# Adjusting biaxial strain in the (010) plane to reach a target volume per atom in Hf2MnAl2Mo (Amm2)

Target for this series: a volume per atom of 16.46 Å³ for Hf2MnAl2Mo (Amm2), within 0.03 Å³, by adjusting the biaxial strain in the (010) plane. Calculations are done with PET-OMat-S in UPET. The accessible settings are limited to -1, 0, +1 and +2 %, and the answer is therefore confined to these values.

At 0 %, the result was 16.68 Å³. The present result is too high, and because stretching a crystal usually gives it more volume, the appropriate side of the range is clear. The next run, at -1 %, returned 16.47 Å³. The result agrees with the target of 16.46 Å³ within the tolerance, so no further runs are needed. The search took two runs.